Which of 16 crystals that contain hafnium has a mean nearest-neighbour distance of 2.1910 Å, within 0.0300 Å? To find out, we calculate the mean nearest-neighbour distance of one candidate after another with PBEsol in VASP 6.6.1. For all candidates, the mean atomic mass is known in advance. The values are as follows.

| candidate | mean atomic mass (u) |
|---|---|
| HfTi2NbO8 (C222) | 41 |
| Hf3W3Sb2 (R32) | 166 |
| Hf2NbVO8 (Cmm2) | 52 |
| HfRh (CsCl type) | 141 |
| ZrHf2TiO8 (I-4) | 52 |
| HfSiC2 (P-4m2) | 58 |
| Hf5TiC2N4 (P-3m1) | 85 |
| HfNb2MoC4 (C2/m) | 64 |
| Sr2HfTiO6 (P4/mcc) | 50 |
| ZrHfSi2 (P2_1/m) | 81 |
| ZrHfGe2O6 (P4/mmm) | 51 |
| Hf3WO8 (P-4m2) | 71 |
| Hf3TiO8 (Pmm2) | 59 |
| CaHfAl2O6 (Imm2) | 37 |
| Hf3PbSe8 (Cmmm) | 115 |
| ZrHf3Si4S4 (I4mm) | 72 |

For crystals that contain hafnium, previous results indicate that the mean nearest-neighbour distance is mostly larger where the mean atomic mass is higher. This trend is used to choose candidates.

The first candidate is ZrHf2TiO8, and its mean nearest-neighbour distance comes out as 1.9716 Å. This is too low, so a crystal with a higher mean atomic mass is next: ZrHfSi2, whose mean atomic mass is 81 u. It gives 2.5777 Å. From a linear estimate through the last two results, the target lies near a mean atomic mass of 62 u. The closest remaining candidate is HfNb2MoC4, at 64 u, which gives 2.2030 Å. This crystal is the one sought, and the search ends with three runs in total.